At which thickness of a film with (001) faces does the band gap of BaSe (rock salt) reach 1.93 eV, within 0.01 eV? I answer this with PBE calculations in GPAW. Runs are possible at 6.7, 10, 13.3 and 16.7 Å, and at no settings outside this list.

I start at 10 Å, which gives 1.97 eV.

The value is above the target. With a single run I cannot tell which direction lowers it, so I try 13.3 Å next and get 1.94 eV. With that, the target is met and no further runs are needed.